## Selecting from crystals that contain tungsten by density

The aim is to find which of 13 crystals that contain tungsten has a density of 18.80 g/cm³, within 0.40 g/cm³. The density is calculated for one candidate at a time with PBEsol in the unnamed code.

The following table gives the known mean atomic mass of each candidate.

| candidate | structure | mean atomic mass (u) |
|---|---|---|
| WC | wurtzite | 98 |
| HfAl2W3C2 | P3m1 | 101 |
| TaNbW2 | F-43m | 160 |
| ZrAl2W3C2 | P3m1 | 90 |
| WSiGe | C2/m | 95 |
| IrW | P4/mmm | 188 |
| AlRuWC | P-6m2 | 81 |
| IrRuWMo | Pmmm | 143 |
| Ir4W | I4/m | 191 |
| PtIrWMo | Pmmm | 167 |
| Ti2Ru3W | P4/mmm | 97 |
| Pd2W | I4/mmm | 132 |
| V2WCN2 | P3m1 | 54 |

In earlier results for crystals that contain tungsten, the mean atomic mass and the density mostly rise together: a higher mean atomic mass comes with a higher density. This is used to select candidates. Starting with Pd2W, the result is 14.80 g/cm³. Since the value is below the target, a crystal with a higher mean atomic mass is chosen next. This is IrW (188 u), which gives 21.21 g/cm³. On a linear estimate, the target corresponds to a mean atomic mass of about 167 u. Among the candidates not yet tried, PtIrWMo is closest with 167 u. Its result is 18.74 g/cm³. With this result the target of 18.80 g/cm³ is met, and the search stops after three runs.